# Search over pressure for a target lattice parameter c of GaIn5Sb6 (C2/m)

Calculations with MACE-MPA-0 in MACE were used to find at which pressure the lattice parameter c of GaIn5Sb6 (C2/m) came to 8.51 Å, within 0.01 Å. Only 0, 0.5, 1 and 2 GPa were available as settings for the runs.

The starting point was 0 GPa, where the value came out as 8.57 Å.

The last value was too high. The next setting, 1 GPa, was taken from the side indicated by the fact that pressure usually shortens the lattice parameters, and the run gave 8.51 Å.

Since this lay within the tolerance, the search was complete.